The mean nearest-neighbour distance of SrRu2PbO6 (Amm2) is to be brought to 2.0941 Å, within 0.0009 Å, by choice of the biaxial strain in the (001) plane. Runs at several settings are calculated with PBEsol in Quantum ESPRESSO. Runs can be performed at the following settings only: 0, +0.8, +1.6 and +2.4 %.

At 0 %, a value of 2.0882 Å is found in the first run.
It is known that stretching a crystal usually moves its atoms apart. With the current value too low, the search was therefore moved to +0.8 %, which gave 2.0945 Å.
This result is accepted, as it falls within the tolerance of the target. The search required two runs.